Target: a minimum direct gap of 2.6 eV, within 0.1 eV, among 10 crystals that contain arsenic. Calculations run one candidate at a time, with PBE in FLEUR. Geometries come from an earlier relaxation with PBEsol.

The mean atomic mass is already known for every candidate and is listed below.

```
candidate,mean atomic mass (u)
Ca3In2As4 (Pnnm),72
In3AsP2 (I-4m2),80
Ga2AsP (R3m),61
Al2InAs3 (Imm2),66
Al2GaAs3 (Imm2),58
AlGa2SbAs2 (I-4m2),73
AlTlAsP (R3m),84
CdAs2O6 (P-31m),40
CaInAs (P3m1),77
MgSnAs2 (I-42d),73
```

The choice follows earlier results for crystals that contain arsenic: those with a higher mean atomic mass mostly have a smaller minimum direct gap.

1. The search begins with Al2GaAs3, whose minimum direct gap is 1.4 eV.
2. Since the value is too low, CdAs2O6 is tried next for its lower mean atomic mass of 40 u. It gives 2.6 eV.

The search ends here, with this crystal as the answer.